For 10 crystals that contain ruthenium, the question is which one has a density of states near the Fermi level of 1.19 states/eV per atom, give or take 0.04 states/eV per atom. The density of states near the Fermi level of each candidate is calculated in turn with PBEsol in VASP 6.6.1. Listed below is the mean nearest-neighbour distance of the candidates, as found in earlier calculations.

```
candidate,mean nearest-neighbour distance (Å)
Sr2ScRuO6 (C2/m),2.07
NiAgRu2 (R-3m),2.56
Ca2ScRuO6 (C2/m),2.03
ZrRu2Si2 (I4/mmm),2.48
RuWP2 (Pmn2_1),2.43
Co3RuSi3Ge (R3),2.33
CoNiRu2 (R-3m),2.54
AlCoCuRu (F-43m),2.51
NiRu (P-3m1),2.49
Nb2FeRu (P4/mmm),2.66
```

Earlier results for crystals that contain ruthenium show that those with a larger mean nearest-neighbour distance mostly have a higher density of states near the Fermi level. This guides the choice of candidates.

For NiAgRu2, the first candidate, the result is 1.32 states/eV per atom. The result exceeds the target. Moving to a smaller mean nearest-neighbour distance, the next candidate is AlCoCuRu (2.51 Å), which gives 1.19 states/eV per atom. That makes it the crystal sought, and the search stops after two runs.